Target volume per atom for TaVMoO8 (Cm), varying the biaxial strain in the (010) plane

This search looks for the biaxial strain in the (010) plane that brings the volume per atom of TaVMoO8 (Cm) to 12.799 Å³, within 0.020 Å³, using PBEsol in Quantum ESPRESSO. Calculations are available at -2.25, -1.5, -0.75 and 0 % and at no other settings.

Run one is at -0.75 % and gives 13.098 Å³. Current result too high, and stretching a crystal usually gives it more volume, so the search moves to -2.25 %. Result: 12.810 Å³. The search ends with this run, as the result lies within the tolerance.